**Matching a wanted formation energy within a set of crystals that contain aluminium**

Which of 11 crystals that contain aluminium has a formation energy of −0.6879 eV/atom, within 0.0300 eV/atom? The formation energy is calculated for one candidate at a time, with PBE in CP2K.

Earlier calculations give the volume per atom of each candidate. The table lists these values.

```
candidate     structure  volume per atom (Å³)
TiNbAl3PtRu4       Amm2                14.635
Al6CoPt3           P3m1                15.665
Al4Sb3As            R3m                28.615
Al5SbAs2P2        I-4m2                23.669
Al3InN4          P4/mmm                 9.869
Sc4AlIn2N7         Imm2                11.615
Hf2AlNi2         P4/mbm                16.066
Al10CoW             R-3                15.109
AlGaNi2         Heusler                12.306
AlGa2As2N          Imm2                18.806
TaAl5              R-3c                16.310
```

Among crystals that contain aluminium, a larger volume per atom mostly goes with a higher formation energy. This follows from earlier results and guides the search.

The search begins with Hf2AlNi2. Its formation energy is −0.6499 eV/atom.

The result is above the target. The next choice is Al10CoW, with a smaller volume per atom of 15.109 Å³. It gives −0.0775 eV/atom.

The result for Al10CoW moved away from the target, against the rule of thumb. So the volume per atom is not all that counts. The search goes on. Since the value is too high, we move to a smaller volume per atom. The candidate is Al3InN4 (9.869 Å³), which gives −0.6801 eV/atom.

The value fits the target within the tolerance. The search ends after three runs.